CuCSN (R3m): strain along [11-20] under uniaxial stress required for a given volume per atom

Objective: a volume per atom of 17.998 Å³ ± 0.010 Å³ for CuCSN (R3m), reached by adjusting the strain along [11-20] under uniaxial stress. Method: MACE-MPA-0, run in MACE. The search is confined to -1.6, -0.8, 0, +0.8 and +1.6 %, since runs are possible at these settings only.

A first run at -1.6 % gives a value of 17.840 Å³. The result so far is too low, and stretching a crystal usually gives it more volume. On that basis the search continues with 0 %, which returns 17.945 Å³. A straight line through the last two runs reaches the target at about +0.81 %. The nearest available setting, +0.8 %, gives 17.992 Å³. This is within tolerance of the target, and the search ends.